Which biaxial strain in the (001) plane gives Ti2NiPtSi4 (Pm) a strain normal to the plane of -1.5 %, within 0.2 %? Runs with PBE in GPAW are carried out until this is settled. Only the settings -1.6, -0.8, +0.8 and +1.6 % can be used in the calculations.

Starting at +0.8 %, the value comes out as -0.8 %. Because the current value is too high and a crystal that is stretched in a plane usually gets thinner across it, the setting is moved accordingly. The run at +1.6 % gives -1.5 %. With this value the target of -1.5 % is met within the tolerance, and the search is finished.